This entry records a search for the share of P replaced by As at which AlP (zinc blende) has a lattice parameter a of 5.503 Å, to within 0.010 Å. All runs use PBE+D3(BJ) in CP2K 2026.2. Only the settings 0, 25, 50, 75 and 100 % were available for the calculations.

The series began at 100 %, with a result of 5.680 Å. Because the first run was made at the extreme setting and its result was too high, the search can proceed in one direction only. The run at 75 % followed and gave 5.622 Å. A straight line through the last two runs reaches the target at about 24 %. The nearest available setting, 25 %, gave 5.508 Å. The result agrees with the target of 5.503 Å within the tolerance, so no further runs are needed. The search took three runs.

The following table lists the runs in the order of their execution.

```
share replaced (%)  a (Å)
100                 5.680
75                  5.622
25                  5.508
```